## Search for a wanted gap between filled and empty levels among point defects in crystals that contain magnesium

This memo describes a search among 10 point defects in crystals that contain magnesium for a crystal whose gap between filled and empty levels is 0.9 eV, within 0.2 eV. Each candidate is calculated in turn with HSE06 in the unnamed code.

For each candidate, the change in volume per atom has been calculated before. These values are collected in the table below.

| candidate | crystal structure | defect | change in volume (%) |
|---|---|---|---|
| Mg2Zn2HgSe5 | I-4m2 | As-doped, cell of 50 atoms | 0.3 |
| Mg2GeO4 | spinel | S-doped, cell of 56 atoms | 2.7 |
| La2MgGeO6 | R-3 | Sb-doped, cell of 70 atoms | 2.2 |
| MgAg2SnTe4 | I-42m | Zn-doped, cell of 40 atoms | -0.8 |
| MgO2 | Pa-3 | Te-doped, cell of 48 atoms | 4.4 |
| Mg2CdSe3 | Cc | 16.7% As | 0.6 |
| MgTe | wurtzite | Si-doped, cell of 36 atoms | -0.5 |
| MgCd5S6 | P3m1 | Se-doped, cell of 36 atoms | 0.7 |
| MgCu2SiSe4 | Pmn2_1 | Ge-doped, cell of 32 atoms | 0.7 |
| MgTi2O5 | Cmcm | Zr-doped, cell of 48 atoms | 1.5 |

For point defects in crystals that contain magnesium, earlier results indicate that the gap between filled and empty levels is mostly larger where the change in volume per atom is larger. The choice of candidates follows this trend.

First, Ge-doped MgCu2SiSe4 is calculated, giving 1.9 eV. That is too high. A candidate with a smaller change in volume per atom is needed, so Si-doped MgTe (-0.5 %) comes next and gives 0.0 eV. A linear estimate from the last two results places the target near a change in volume per atom of 0.1 %. The closest remaining candidate is As-doped Mg2Zn2HgSe5 (0.3 %), which gives 0.0 eV. Since the value is too low, the next choice is Mg2CdSe3 with 16.7% As, with a larger change in volume per atom of 0.6 %. The result is 0.9 eV. This is the crystal the search was looking for.